Target: a mean nearest-neighbour distance of 2.4050 Å for Au4SnPbP4 (Amm2), within 0.0005 Å. The setting varied is biaxial strain in the (001) plane, and each run is carried out with MACE-MPA-0 in MACE 0.3.16. Calculations can be carried out only at -2.25, -1.5, -0.75 and 0 %, so any answer is restricted to these settings.

A first calculation at 0 % returns 2.4122 Å. Because stretching a crystal usually moves its atoms apart and the current value is too high, the workflow selects -0.75 % as the next setting. It returns 2.4084 Å. A linear estimate from the last two results puts the target at roughly -1.42 %, so the next run is at -1.5 %. It gives 2.4052 Å. This lies within the tolerance, so the search ends.